Tuning the share of In replaced by Al to reach a chosen mean nearest-neighbour distance for InSb (zinc blende)

Task: find the share of In replaced by Al that gave InSb (zinc blende) a mean nearest-neighbour distance of 2.716 Å, to within 0.006 Å. The calculations were done with PBE in CP2K 2026.2. Calculations were limited to the settings 0, 25, 50, 75 and 100 %.

The search started with a run at 25 %, which gave 2.784 Å. As the first value was too high and its trend unknown, a second run was made at 0 %, which gave 2.882 Å. A straight line through the last two runs reached the target at about 42 %. The nearest available setting was 50 %, which gave 2.755 Å. From the last two runs, a linear estimate put the target at about 65 %. The nearest setting we could use was 75 %. It gave 2.728 Å. Since the last step had not gone far enough, we continued to 100 %, which gave 2.700 Å. The search stopped at the neighbouring settings 75 % and 100 %. Their results enclosed the target of 2.716 Å, yet neither came within the tolerance. Of the two, 75 % came closer, giving 2.728 Å. Interpolating in a straight line gave an estimate of about 86 %.